# Tuning the lattice parameter b of VWN2 (Imm2) through the share of V replaced by Ti

At which share of V replaced by Ti does the lattice parameter b of VWN2 (Imm2) reach 5.581 Å, within 0.004 Å? Calculations with r2SCAN in VASP 6.6.1 are used to find out. Only the settings 0, 33.3, 66.7 and 100 % can be computed.

Starting at 33.3 %, the calculation returns 5.514 Å. This is too low, and one run does not show which direction to take. A second run at 0 % gives 5.503 Å. The result went the wrong way, so the next setting, 66.7 %, lies on the other side. It gives 5.541 Å. Since the last change fell short of the target, the search goes further, to 100 %. It yields 5.580 Å. The target was 5.581 Å. This result is within the tolerance, so no further run is needed.